Finding the biaxial strain in the (001) plane that gives Si3C5 (P-43m) a chosen density

We want the density of Si3C5 (P-43m) to come to 3.305 g/cm³, within 0.006 g/cm³, and ask which biaxial strain in the (001) plane achieves this. The answer comes from PBE+D3 calculations in CP2K 2026.2. The choice is restricted to -2.25, -1.5, -0.75 and 0 %, since these are the only settings at which a run can be made.

The search opens with a run at 0 %, which gives 3.267 g/cm³.
So far the value is too low. Physics gives a clear hint here: stretching a crystal usually lowers its density. Following that hint, we move to −0.75 % and obtain 3.303 g/cm³.
This result lies within the tolerance, which completes the search.